The mean nearest-neighbour distance of Ba2ZrTiO6 (P4/mmm) as a function of biaxial strain in the (001) plane

I now ask what biaxial strain in the (001) plane brings the mean nearest-neighbour distance of Ba2ZrTiO6 (P4/mmm) to 2.1891 Å, allowing a tolerance of 0.0010 Å. To find out, I carried out a series of MACE-MPA-0 calculations in MACE. Calculations are available only at the following settings: -2.25, -1.5, -0.75 and 0 %.

I started the search at 0 %, where the value comes out as 2.2075 Å. The value so far is too high. Since stretching a crystal usually moves its atoms apart, I move to -1.5 %, which gives 2.1892 Å. The result falls within the tolerance, and two runs were enough to reach it.